## Controlling the density of MoN (NiAs type) through the biaxial strain in the (0001) plane

A search was made for the biaxial strain in the (0001) plane at which the density of MoN (NiAs type) equals 8.81 g/cm³ to within 0.01 g/cm³, using PET-OMat-S as implemented in UPET. Calculations are available only at 0, +0.75, +1.5 and +2.25 %, so the search is confined to these settings.

Starting at 0 %, the calculation gives 9.09 g/cm³. It is known that stretching a crystal usually lowers its density. As the result so far was too high, the search continued with +0.75 %, yielding 8.99 g/cm³. According to a linear estimate from the last two runs, the target lies near +2.10 %. At +2.25 %, the nearest setting available, the calculation yields 8.81 g/cm³. That result falls within the tolerance, which brought the search to an end.